Among 11 crystals of space group Pm, one with a maximum zone-centre phonon frequency without LO shift of 907.6 cm⁻¹, within 30.0 cm⁻¹, is to be found. Candidates are calculated one at a time with MACE-MPA-0 in MACE.

Listed below is the mean atomic mass of each candidate, known beforehand.

| candidate | mean atomic mass (u) |
|---|---|
| Ni4Pt4Si5Ge3 | 85.84 |
| HfV2NiSi4 | 56.43 |
| Al3InO6 | 29.18 |
| TiNi2PdGe4 | 70.27 |
| TiPt4Si3 | 114.06 |
| ZrSi3Ge2N8 | 30.91 |
| Zr4Ni4Si3Ge | 63.05 |
| Al4Ni3Pt | 59.89 |
| MgCd5Se3S3 | 76.62 |
| Mg2ZnCdTe4 | 92.10 |
| BaCaSn2O6 | 51.08 |

Among crystals of space group Pm, a higher mean atomic mass has mostly gone with a lower maximum zone-centre phonon frequency without LO shift in earlier results. The choice is guided by this.

A first calculation, for HfV2NiSi4, gives 396.8 cm⁻¹.

The value lies below the target. A lower mean atomic mass is therefore sought, and Al3InO6, at 29.18 u, gives 903.7 cm⁻¹.

This crystal matches the target, so the search is stopped. Total: two runs.